Adjusting thickness of a film with (110) faces to reach a chosen band gap in CdSe (zinc blende)

The band gap of CdSe (zinc blende) should come to 1.068 eV (tolerance 0.050 eV). The thickness of a film with (110) faces is varied, and each setting is calculated with PBEsol in ABINIT. The available settings are 4.3, 8.6, 12.9 and 17.2 Å, and no others can be run.

First run at 4.3 Å: 1.869 eV. Too high on the first run, which already used an extreme setting. The remaining choices all lie on one side. Trying 12.9 Å: 1.103 eV. That is within the tolerance of the target, so the search stops here.